Target minimum direct gap within crystals that contain gallium: candidate search

Which of 11 crystals that contain gallium has a minimum direct gap of 0.667 eV, within 0.040 eV? Candidates are calculated one after another with r2SCAN in VASP. For each candidate, the known mean atomic mass is given in the following table.

```
candidate              mean atomic mass (u)
Ga2InN3 (I-4m2)                        49.4
GaIn3N4 (R-3m)                         58.8
Ga2In3As5 (C2)                         85.9
SrGaBO4 (Pnma)                         33.2
GaSe (I4/mcm)                          74.3
GaIn5P6 (P3m1)                         69.1
AlGaBiAs (I2_12_12_1)                  95.2
Ga2CdSiAs4 (I-42m)                     72.5
AlGa2BSb4 (Cm)                         83.0
GaInAsP (Pmm2)                         72.6
CaGa2P2 (P6_3/mmc)                     48.3
```

Earlier results for crystals that contain gallium show that those with a higher mean atomic mass mostly have a smaller minimum direct gap. This is used to guide the choice of candidates.

The first candidate is Ga2CdSiAs4, with a minimum direct gap of 0.779 eV. This is too high, so a crystal with a higher mean atomic mass is taken next: GaSe, with 74.3 u. It gives 0.281 eV. Since the value is too low, GaInAsP is calculated next for its lower mean atomic mass of 72.6 u. The result is 0.716 eV. For the target of 0.667 eV, the search was concluded without a result. It is inferred from the computed values and the search rule that a mean atomic mass between 72.6 u and 74.3 u would be needed. No untried candidate is found in that window. The closest computed value, 0.716 eV, belongs to GaInAsP.